For W2TeS3 (Pmc2_1), we search for the strain along [100] under uniaxial stress that brings the volume per atom to 19.048 Å³, accepting any result within 0.020 Å³. All runs use PET-OMat-S+D3(BJ) in UPET 0.3.1. Runs are available at -3.6, -2.4, -1.2 and 0 % and at no other settings.

We begin at 0 % and obtain 19.483 Å³. The value obtained so far is too high. Since stretching a crystal usually gives it more volume, the next run uses -2.4 %, which gives 19.201 Å³.

At -3.6 %, the available setting closest to the linear estimate of -3.7 % from the last two runs, the result is 19.042 Å³. The result is close enough to the target of 19.048 Å³, and no further runs are needed.